At which biaxial strain in the (001) plane does the strain normal to the plane of Ti3IrSi4 (Pm) reach -0.8 %, within 0.2 %? We answer this with PBEsol calculations in VASP 6.6.1. We can run the calculation only at -1.6, -0.8, +0.8 and +1.6 %.

At -1.6 %, the starting point, the calculation yields 2.1 %.

The value so far is too high. Since a crystal that is stretched in a plane usually gets thinner across it, the next run moves to -0.8 %, which gives 1.0 %.

A straight line through the last two runs reaches the target at about +0.51 %. The nearest available setting is +0.8 %, and it gives -0.9 %.

That meets the target: at +0.8 % the value is -0.9 %, after three runs.